### A crystal with a prescribed maximum zone-centre phonon frequency without LO shift from among crystals that contain tantalum

Which of 8 crystals that contain tantalum reaches a maximum zone-centre phonon frequency without LO shift of 412.09 cm⁻¹, within 10.00 cm⁻¹? To answer this, I computed the maximum zone-centre phonon frequency without LO shift of one candidate at a time with optB88-vdW in CP2K.

I list below the mean atomic mass of each candidate, which is known in advance.

| candidate | mean atomic mass (u) |
|---|---|
| TaN (zinc blende) | 97.5 |
| TaAu2 (I4/mmm) | 191.6 |
| TaVMo (P3m1) | 109.3 |
| TaN (WC type) | 97.5 |
| TaS2 (R3m) | 81.7 |
| LiTaSe2 (P6_3/mmc) | 86.5 |
| ZrTaN2 (P-3m1) | 75.0 |
| TaRu (CsCl type) | 141.0 |

Within crystals that contain tantalum, earlier calculations show that the maximum zone-centre phonon frequency without LO shift mostly moves against the mean atomic mass, such that a higher mean atomic mass means a lower maximum zone-centre phonon frequency without LO shift. The search followed this trend.

The first candidate was TaRu, for which I obtained a maximum zone-centre phonon frequency without LO shift of 128.20 cm⁻¹.

The result lies below the target, which calls for a lower mean atomic mass. I took ZrTaN2, at 75.0 u, and its calculation gave 481.82 cm⁻¹.

A straight line through the last two results puts the target at a mean atomic mass of about 88.0 u. Of the remaining candidates, LiTaSe2 comes closest, at 86.5 u, and it gave 411.96 cm⁻¹.

The crystal thus meets the criterion, and the search was complete after three runs.